# A chosen electronic permittivity sought among crystals that contain sodium

A crystal with an electronic permittivity of 2.921, within 0.080, was sought among 16 crystals that contain sodium. The electronic permittivity was calculated for one candidate after another with PBE in Quantum ESPRESSO. Listed below is the band gap of each candidate, taken from earlier calculations.

| candidate | band gap (eV) |
|---|---|
| Na2MoO4 (spinel) | 4.358 |
| NaCl (rock salt) | 4.982 |
| KNaZn2F6 (Fm-3m) | 3.647 |
| CsNaSe (P4/nmm) | 2.037 |
| NaI (rock salt) | 3.568 |
| Na2LiAlF6 (Fm-3m) | 6.533 |
| CsNaTe (P4/nmm) | 1.979 |
| Cs2NaYCl6 (Fm-3m) | 5.102 |
| Na3ICl2 (P-3m1) | 2.955 |
| Na4H3Cl (Pm-3m) | 3.349 |
| CsNaI2 (P-3m1) | 3.543 |
| Na2Se (antifluorite) | 2.000 |
| CsNaF2 (R-3m) | 5.487 |
| Na4H3I (Pm-3m) | 2.933 |
| Na3I2Br (P-3m1) | 3.364 |
| NaLiSi2Ge2N6 (Cm) | 3.335 |

The candidates were chosen with the help of earlier results for crystals that contain sodium, in which a larger band gap mostly goes together with a lower electronic permittivity. The search was started with CsNaTe, which gave 4.328. To bring the result down, Na2MoO4 was taken next, as its band gap of 4.358 eV is larger. It gave 2.861. The target of 2.921 is met within the tolerance, so this crystal is the one that was sought.